Which of these 12 films that contain tungsten reaches a density of states near the Fermi level of 0.41 states/eV per atom, to within 0.02 states/eV per atom? Candidates were calculated one by one, PBE in the unnamed plane-wave code. Each candidate already has a calculated mean nearest-neighbour distance from earlier work. These are the values:

```
candidate        crystal structure                     film  mean nearest-neighbour distance (Å)
HfWN2(11-20)                 P-6m2                    8.8 Å                               2.1277
W3Si4Ge2(100)                 C2/m                    8.0 Å                               2.5929
VWMoSi6(100)                  Fmm2                    6.8 Å                               2.5381
Co3W(0001)                P6_3/mmc                    8.2 Å                               2.4507
Nb3WSi8(010)                  Immm                    4.1 Å                               2.5042
Zr3RuW2Si3(010)                  –  12 Å, Si at the surface                               2.5952
Ti3WCN(010)                   Imm2                    8.6 Å                               2.0545
WMoSi4(100)                   Cmmm                    6.8 Å                               2.5565
HfW5N6(10-10)                P-31m                   13.0 Å                               2.1422
WB(110)                   I4_1/amd                    4.4 Å                               2.0430
Ti3WC4(11-20)                 R-3m                    6.1 Å                               2.0357
AlW2N(10-10)              P6_3/mmc                    7.4 Å                               2.2494
```

In films that contain tungsten, the mean nearest-neighbour distance and density of states near the Fermi level have mostly moved together in earlier results: a larger mean nearest-neighbour distance, a higher density of states near the Fermi level. That is used to pick the next candidate.

The first run, for HfW5N6(10-10), gives 0.54 states/eV per atom.

Too high, so next a crystal with a smaller mean nearest-neighbour distance: Ti3WC4(11-20) (2.0357 Å), which gives 0.41 states/eV per atom.

That is close enough to 0.41 states/eV per atom to be within the tolerance, so this crystal is the one sought.